**The biaxial strain in the (0001) plane that gives GaIn3S6 (R3) a chosen density**

The task is to find the biaxial strain in the (0001) plane that brings the density of GaIn3S6 (R3) to 4.817 g/cm³, within 0.020 g/cm³. Each run uses MACE-MPA-0 in MACE 0.3.16. Runs are possible at -3, -1.5, 0, +1.5 and +3 % only.

The initial setting is 0 %, and the result is 4.653 g/cm³. So far the result is too low, and stretching a crystal usually lowers its density. The next run therefore uses -1.5 % and yields 4.735 g/cm³.

A linear estimate from the last two runs puts the target near -3.0 %. The run at -3 %, the closest setting available, gives 4.819 g/cm³. The value falls within the tolerance of the target, which ends the search.